### Cd6TeSe2S3 (Cm): the biaxial strain in the (001) plane at which a target volume per atom is reached

Sought is the biaxial strain in the (001) plane at which Cd6TeSe2S3 (Cm) has a volume per atom of 29.03 Å³ (within 0.03 Å³). Calculations with MACE-MPA-0 in MACE are used for this. No settings other than -1, -0.5, 0, +0.5 and +1 % are accessible for the runs.

A first run at -1 % gives 28.90 Å³.

It is known that stretching a crystal usually gives it more volume. With the current value too low, the search was therefore moved to -0.5 %, which gave 29.03 Å³.

This result is accepted, as it falls within the tolerance of the target. The search required two runs.